Among 15 crystals of three elements, I looked for one with a basal-plane phonon-limited resistivity at 300 K of 29.72 μΩ cm to within 2.00 μΩ cm, running r2SCAN in the unnamed code on one candidate after the other. Earlier calculations give the Drude plasma energy for every candidate, listed below.

| candidate | Drude plasma energy (eV) |
|---|---|
| Al4CuMo (I4/mmm) | 4.38 |
| Al4CuW (I4/mmm) | 4.52 |
| HfNi2Si2 (I4/mmm) | 5.50 |
| Ti3CN2 (P-3m1) | 6.56 |
| TiVAs (P4/nmm) | 2.94 |
| NbNi2Si2 (I4/mmm) | 3.64 |
| Sc2ZrN3 (P-3m1) | 4.91 |
| Zr3CN2 (P-3m1) | 7.14 |
| Al3RhIr2 (P4/mmm) | 4.28 |
| TaNi2Si2 (I4/mmm) | 4.06 |
| Ti3MoGe2 (P-3m1) | 3.44 |
| Ti3MoSi2 (P-3m1) | 3.44 |
| Sc2TiN3 (P-3m1) | 4.40 |
| Al3Ni2Rh (P4/mmm) | 5.80 |
| Al3RhRu2 (P4/mmm) | 6.48 |

In earlier results for crystals of three elements, the Drude plasma energy and the basal-plane phonon-limited resistivity at 300 K mostly move in opposite directions. A higher Drude plasma energy therefore points to a lower basal-plane phonon-limited resistivity at 300 K, and that guides the choice.

The first candidate is Ti3MoSi2, with a basal-plane phonon-limited resistivity at 300 K of 65.93 μΩ cm. The result is above the target, so I moved to a crystal with a higher Drude plasma energy, namely HfNi2Si2 at 5.50 eV. It gives 15.61 μΩ cm. From the last two results, the linear estimate is a Drude plasma energy of about 4.92 eV. Among those left, Sc2ZrN3 is nearest with 4.91 eV. It gives 15.27 μΩ cm. The result for Sc2ZrN3 moved away from the target, against the rule of thumb, so the Drude plasma energy is not all that matters here. The search goes on. Since the value falls short, a candidate with a lower Drude plasma energy comes next. That is TaNi2Si2 (4.06 eV), which gives 28.80 μΩ cm. With this result inside the tolerance, the search is complete after four runs.